### Pressure and the lattice parameter c of SrSnPb2 (P4/mmm)

The target was a lattice parameter c of 4.9293 Å, within 0.0030 Å, for SrSnPb2 (P4/mmm), to be reached by choosing the pressure. The calculations were done with PET-MAD-S 1.6 in UPET. The settings open to the runs were limited to 0, 0.5, 1 and 1.5 GPa.

The first run, at 0 GPa, gave 4.9502 Å.

The last value was too high. The next setting, 0.5 GPa, was taken from the side indicated by the fact that pressure usually shortens the lattice parameters, and the run gave 4.9298 Å.

Since this lay within the tolerance, the search was complete.